Searching films that contain calcium for a chosen ionisation energy

In this example, the question is which of 8 films that contain calcium has an ionisation energy of 4.3 eV, within 0.1 eV. We calculate the ionisation energy for one candidate at a time, using PBEsol in CP2K 2026.2. The structures used here were relaxed beforehand with a different method, r2SCAN.

Here is the band gap of every candidate, taken from earlier calculations:

| candidate | crystal structure | film | band gap (eV) |
|---|---|---|---|
| CaZn2P2(11-20) | P-3m1 | 6.0 Å | 0.769 |
| CaMoO4(001) | I4_1/a | 8.5 Å | 3.317 |
| CaCu2O3(100) | Pmmn | 4.1 Å | 0.299 |
| Ca2SF2(11-20) | P-3m1 | 9.7 Å | 3.064 |
| SrCaSb(100) | I4/mmm | 4.8 Å | 0.343 |
| SrCaCu2P2(11-20) | P-3m1 | 8.0 Å | 0.687 |
| Ca2AuN(110) | Cmcm | 3.4 Å | 0.573 |
| BaSrCa2Sb2O(100) | I4mm | 9.6 Å | 0.501 |

Earlier results for films that contain calcium show that those with a larger band gap mostly have a higher ionisation energy. We can use this to guide the choice. Starting with SrCaCu2P2(11-20), the calculation yields 3.5 eV. This is too low, so a crystal with a larger band gap is taken next: CaZn2P2(11-20), with 0.769 eV. It gives 4.3 eV. Here we have found the crystal we wanted, after two runs.